Task: among 11 crystals of three elements, find one with a minimum direct gap of 4.169 eV, within 0.100 eV. Method: PBEsol. Program: Elk 10.4.9. One candidate per run. Before these calculations, the structures had been relaxed with HSE06.

The mean atomic mass is already known for each candidate:

| candidate | mean atomic mass (u) |
|---|---|
| MgSnO3 (cubic perovskite) | 38.2 |
| Ca2MgO3 (P-3m1) | 25.4 |
| NaNbO3 (P4mm) | 32.8 |
| MgZnS2 (P3m1) | 38.5 |
| ZnSnP2 (I-42d) | 61.5 |
| Ba2GeO4 (I4/mmm) | 58.8 |
| LiAsSe2 (R3m) | 60.0 |
| CsNbO3 (P4mm) | 54.8 |
| RbKS (P4/nmm) | 52.2 |
| SrCaO2 (R-3m) | 39.9 |
| MgSiAs2 (I-42d) | 50.6 |

Guide for the search: in earlier results for crystals of three elements, the minimum direct gap is mostly smaller where the mean atomic mass is higher. First candidate: LiAsSe2. Its minimum direct gap comes out at 1.223 eV. Below the target. Next candidate: Ca2MgO3, with a lower mean atomic mass of 25.4 u. Result: 4.237 eV. It matches 4.169 eV within the tolerance. The search ends with this crystal.